We ask which of 16 crystals that contain nitrogen has an elastic constant C13 of 121 GPa, within 5 GPa. We compute the elastic constant C13 for one candidate at a time with PBEsol in VASP 6.6.1. Previous calculations provide the volume per atom for all candidates. The table below collects them.

| candidate | volume per atom (Å³) |
|---|---|
| Lu2InN3 (P-3m1) | 12.94 |
| TiNbN2 (P4/mmm) | 9.95 |
| ScAl2GaN4 (P-42m) | 11.61 |
| TiMoN2 (P6_3/mmc) | 9.64 |
| B3AsPN (P3m1) | 10.39 |
| GaIn2N3 (I-4m2) | 14.03 |
| TiZnN2 (I-42d) | 11.83 |
| CaHfN2 (P4/nmm) | 15.43 |
| InBSbN (P3m1) | 17.15 |
| Sc2InN3 (P-3m1) | 11.65 |
| TiCrN (P3m1) | 10.60 |
| CsZn4AsN2 (P4/mmm) | 17.13 |
| Ga2PN (P-4m2) | 15.37 |
| InAlN2 (I-42d) | 12.71 |
| TiV2N3 (I4/mmm) | 8.76 |
| Al4SeCN2 (I-42m) | 13.15 |

The choice of candidates follows a trend in earlier results for crystals that contain nitrogen. There, a larger volume per atom mostly comes with a lower elastic constant C13. We compute CaHfN2 first and obtain 94 GPa. Since the value is below the target, we try GaIn2N3, with a smaller volume per atom of 14.03 Å³. This gives 125 GPa. GaIn2N3 yields 125 GPa, which meets the target. The search required two runs.